For Al (fcc), the aim is a mean nearest-neighbour distance of 2.814 Å, within 0.001 Å. The thickness of a film with (001) faces is varied, and each setting is calculated with PBEsol in ABINIT 10.8.3. Calculations are available only at 6, 10, 14.1 and 18.1 Å.

A first run at 6 Å gives 2.837 Å. The first run used an extreme setting, and its value was too high. Only settings on one side therefore remain. The next run uses 14.1 Å. It gives 2.829 Å.

The last step went the right way but not far enough. The next run is at 18.1 Å, further on. It gives 2.814 Å. With this value the target is reached within the tolerance. The search is complete.